## Search among crystals that contain iron for a prescribed maximum zone-centre phonon frequency without LO shift

Which of 11 crystals that contain iron has a maximum zone-centre phonon frequency without LO shift of 283.49 cm⁻¹ within 20.00 cm⁻¹? To answer this, the maximum zone-centre phonon frequency without LO shift was calculated candidate by candidate using MACE-MPA-0 in MACE. Known values of the mean atomic mass for the candidates are as follows.

\begin{tabular}{lrr}
\hline
candidate & structure & mean atomic mass (u) \\
\hline
Mn3Fe3Sn2 & P-6m2 & 71.22 \\
Fe2Co3Pt3 & R3m & 109.22 \\
Fe3CoNiPt & Amm2 & 80.04 \\
Ti2MnAl2FePd2 & P-4m2 & 59.17 \\
FeBC & P-6m2 & 26.22 \\
Fe2Co3Pt2 & I4/mmm & 96.95 \\
Fe5Ni & P-3m1 & 56.32 \\
FeNi2TeO6 & R3 & 39.68 \\
Fe2CuAuSb2 & P-4m2 & 102.62 \\
FePd3 & Cu3Au type & 93.78 \\
FePdB & Cm & 57.69 \\
\hline
\end{tabular}

Earlier results for crystals that contain iron show that those with a higher mean atomic mass mostly have a lower maximum zone-centre phonon frequency without LO shift. This trend guided the choice of candidates.

Starting with Fe3CoNiPt, the maximum zone-centre phonon frequency without LO shift comes out as 224.44 cm⁻¹. Since the value falls short of the target, Mn3Fe3Sn2 was taken next because of its lower mean atomic mass of 71.22 u. The result is 209.18 cm⁻¹. Against the rule of thumb, Mn3Fe3Sn2 lies further from the target. Other factors than the mean atomic mass evidently matter. The search continues. To raise the result, a candidate with a lower mean atomic mass was selected: Ti2MnAl2FePd2, with 59.17 u. It gives 287.63 cm⁻¹. With this result within the tolerance, the search is complete. It required three runs.